## Strain normal to the plane of BN (Fmm2) as a function of biaxial strain in the (010) plane

GFN1-xTB calculations in tblite locate the biaxial strain in the (010) plane that gives BN (Fmm2) a strain normal to the plane of -0.267 %, within 0.060 %. The setup permits calculations at -3, -1.5, +1.5 and +3 % and at no other settings.

The first run, at -3 %, gives 0.507 %.

The current result is too high, and a crystal that is stretched in a plane usually gets thinner across it. The search therefore tries +1.5 % next and obtains -0.292 %.

This lies within the tolerance around the target of -0.267 %, so the search stops after two runs.

Interpolating the results gives about +1.36 % for exactly -0.267 %.